# Matching a required minimum direct gap within crystals that contain sulfur

The minimum direct gap of 14 crystals that contain sulfur is calculated one candidate at a time, with PBE in VASP 6.6.1, until one reaches 1.22 eV within 0.07 eV.

The following table gives the known mean atomic mass of each candidate.

```
candidate,structure,mean atomic mass (u)
CdHgS2,P3m1,94
ZnCd2S3,Imm2,64
CaPbS2,R-3m,78
AlGaIn6S8,Amm2,65
Na2H2SO,Pm,16
CdPbS2,I4/mcm,96
SnS2,Fd-3m,61
ZnS,P3m1,49
MgPb2SeS2,Imm2,97
Zn7HgS8,P3m1,57
CsScSO,Pmm2,56
ZnS,R3m,49
KScTeS,R3m,61
Mg3Zn2Be3S8,C2/m,30
```

For crystals that contain sulfur, earlier results link a higher mean atomic mass to a smaller minimum direct gap in most cases. The choice follows this rule.

First candidate: MgPb2SeS2. Its minimum direct gap comes out as 1.14 eV.

The value falls short of the target, so the next candidate has a lower mean atomic mass. CdHgS2, at 94 u, gives 0.18 eV.

The rule of thumb fails for CdHgS2, whose result lies further from the target. The mean atomic mass is not the only factor. Since the value was too low, the next candidate needed a lower mean atomic mass. We took SnS2 (61 u), which gave 1.26 eV.

The result is within the tolerance. This crystal is the one sought, found after three runs.